## Target band gap in crystals that contain silicon

The target is a band gap of 2.21 eV, within 0.20 eV. The candidates are 11 crystals that contain silicon. They are calculated one after the other with RPBE in Quantum ESPRESSO. All structures come from an earlier relaxation with PBEsol. The following table gives the mean atomic mass, known in advance, for all candidates:

```
candidate          mean atomic mass (u)
ZrSiGe2O8 (C2)                     32.7
YTaSi2 (Pmc2_1)                    81.5
Ni6Si2B (P-62m)                    46.6
HfTi2SiO8 (C222)                   35.9
PdPt3Si4 (Pm)                     100.5
Si3SnC4 (Pmm2)                     31.4
SiO2 (fluorite)                    20.0
Si4Ge (R3m)                        37.0
LaZn3Si2 (P6/mmm)                  65.2
Si2GeN4 (Pm)                       26.4
TiW2Si5Ge (I4mm)                   69.8
```

Earlier results for crystals that contain silicon show that a higher mean atomic mass mostly goes with a smaller band gap. This guides the choice among these candidates.

1. First comes ZrSiGe2O8. The calculated band gap is 4.69 eV.
2. Too high. Next comes TiW2Si5Ge, whose mean atomic mass is higher at 69.8 u. Its result is 0.00 eV.
3. By a linear estimate, the target corresponds to a mean atomic mass of about 52.3 u. Among those left, Ni6Si2B (46.6 u) is closest. The calculation gives 0.00 eV.
4. Below target. We move to a lower mean atomic mass and calculate HfTi2SiO8, at 35.9 u. This gives 2.26 eV.

The result matches the target within the tolerance. The search ends with this crystal after four runs.